## Search among crystals of space group Cm that contain nitrogen for a wanted maximum zone-centre phonon frequency without LO shift

We searched 13 crystals of space group Cm that contain nitrogen for one with a maximum zone-centre phonon frequency without LO shift of 830 cm⁻¹, within 30 cm⁻¹, calculating the maximum zone-centre phonon frequency without LO shift of each candidate in turn with PET-OMat-S in UPET.

The table below gives the mean nearest-neighbour distance for each candidate, taken from calculations made earlier.

<table>
<tr><th>candidate</th><th>mean nearest-neighbour distance (Å)</th></tr>
<tr><td>AlWMo2N4</td><td>1.92</td></tr>
<tr><td>Zr2Hf2NbN5</td><td>2.24</td></tr>
<tr><td>Al6SbN5</td><td>1.96</td></tr>
<tr><td>W3Mo5N8</td><td>2.17</td></tr>
<tr><td>YSc2AlN4</td><td>2.15</td></tr>
<tr><td>HfTiW2N4O4</td><td>1.94</td></tr>
<tr><td>LuScC3N6</td><td>1.41</td></tr>
<tr><td>Ti3CrCN3</td><td>2.07</td></tr>
<tr><td>AlB2PN2</td><td>1.54</td></tr>
<tr><td>AlGa2As2N</td><td>2.13</td></tr>
<tr><td>Ti2Nb3CrN6</td><td>2.10</td></tr>
<tr><td>Ga5AsP3N</td><td>2.24</td></tr>
<tr><td>Al4Ga4SbN7</td><td>1.96</td></tr>
</table>

Among crystals of space group Cm that contain nitrogen, earlier results indicated that the maximum zone-centre phonon frequency without LO shift was mostly lower where the mean nearest-neighbour distance was larger. The search was guided by this. The search began with Ti3CrCN3. Its maximum zone-centre phonon frequency without LO shift was calculated as 683 cm⁻¹. The value fell short of the target, so the search turned to a crystal with a smaller mean nearest-neighbour distance, Al6SbN5 at 1.96 Å. The result was 723 cm⁻¹. Because the last result was too low, AlWMo2N4, with a smaller mean nearest-neighbour distance of 1.92 Å, was calculated next and gave 818 cm⁻¹. This was the crystal we had been looking for, and the search ended there.